Calculations with PET-MAD-S 1.6+D3(BJ), carried out in UPET, were used to determine the biaxial strain in the (001) plane at which the volume per atom of NiSi3P4 (I-42m) equals 17.257 Å³ within 0.020 Å³. The search is restricted to the computed settings, namely -1, 0, +1 and +2 %.

The search begins at 0 %, where the result is 16.983 Å³.

As stretching a crystal usually gives it more volume, and the value obtained so far was too low, the search continued with +2 %. The result was 17.264 Å³.

The search therefore ends, having required two runs in total.